Searching among crystals of the CsCl type for a chosen shear modulus

Calculations with LDA, run in VASP, are used here to find which of 11 crystals of the CsCl type has a shear modulus of 66.03 GPa, within a tolerance of 4.00 GPa, testing one candidate at a time. Previous calculations have established the volume per atom of every candidate. These values are collected in the following table.

```
candidate,volume per atom (Å³)
MgRh,14.21
GaPd,14.02
AlIr,13.20
CdAg,17.49
AlNi,11.42
MgSc,21.71
MgTl,22.80
MnFe,10.31
VMn,11.12
CuRu,12.12
MnMo,12.65
```

Among crystals of the CsCl type, a larger volume per atom has mostly gone together with a lower shear modulus in earlier results, and the search makes use of this.

Starting with CdAg, we find a shear modulus of 22.09 GPa. The last result lies below the target, which calls for a smaller volume per atom. The candidate MnMo, at 12.65 Å³, yields 67.43 GPa. With this, the target of 66.03 GPa is met within the tolerance, and the search among the crystals is over.